## Tuning the in-plane stress of GeO2 (rutile) by varying the biaxial strain in the (001) plane

At which biaxial strain in the (001) plane does the in-plane stress of GeO2 (rutile) reach −2.995 GPa, within 0.500 GPa? Answered by PBEsol calculations in Quantum ESPRESSO. The settings are limited to -1.5, -0.75, +0.75 and +1.5 %.

Start at +0.75 %, giving 2.534 GPa.

The result so far is too high, and more stretching needs more tensile stress. −1.5 % is therefore next and gives −5.832 GPa.

By a linear estimate the target lies at about −0.74 %. Next run at −0.75 %, the nearest setting: −2.806 GPa.

This is within tolerance, and the search ends after three runs.